**Using the strain along [0001] under uniaxial stress to reach a target band gap for Ga4TeSe3 (P3m1)**

Suppose we need the band gap of Ga4TeSe3 (P3m1) to be 1.20 eV, to within 0.01 eV. At which strain along [0001] under uniaxial stress does that happen? Calculations with G0W0@PBE in VASP 6.6.1 can tell us. These calculations start from structures that had already been relaxed with PBE+D3(BJ). You cannot pick any value you like here. Runs are possible at -0.5, 0, +0.5 and +1 %, and at no other settings.

As a first run, we take 0 %. This gives 1.15 eV.

That is too low. With only one run, we do not yet know which way to go, so a second run is made at −0.5 %. It gives 1.10 eV.

From the last two runs, a linear estimate puts the target at roughly +0.50 %. We take +0.5 %, the nearest available setting, and obtain 1.20 eV.

That is within the tolerance of the target, so the search is finished.